This brief searches 12 crystals of four elements for a Debye temperature of 160 K within 9 K. Candidates are calculated one by one with PET-MAD-S 1.6 in UPET 0.3.1.

Below is the volume per atom of each candidate, taken from earlier calculations.

```
candidate           volume per atom (Å³)
LiAg3Pd2H4 (Amm2)                 11.173
MgZn3Sb2S (P4/mmm)                23.786
Si4Ge4SnC (R3m)                   20.384
TiTl2CdTe4 (I-42m)                32.767
NaLiSi4N6 (Cm)                    10.167
Al2GaAs2P (P1)                    22.052
ZnCdPb2As4 (I-4)                  28.213
Al5GaSb4As2 (Pm)                  27.103
Al4SbAs2P (P3m1)                  23.859
BaCd2TeC (P3m1)                   25.963
TlAgGeF6 (F-43m)                  16.838
Ga2In2SeS3 (Pm)                   23.886
```

Earlier results for crystals of four elements show that those with a larger volume per atom mostly have a lower Debye temperature, which guides the choice. First comes BaCd2TeC. Its Debye temperature is 226 K. The last result is too high, so a crystal with a larger volume per atom comes next: ZnCdPb2As4, at 28.213 Å³. It gives 206 K. Above target. Next is TiTl2CdTe4, whose volume per atom is larger, at 32.767 Å³. It returns 133 K. Search closed without a match. On the results so far and the rule guiding the search, the wanted crystal should have a volume per atom between 28.213 Å³ and 32.767 Å³, but none of the untried candidates falls within that range. The nearest result was that of TiTl2CdTe4, at 133 K.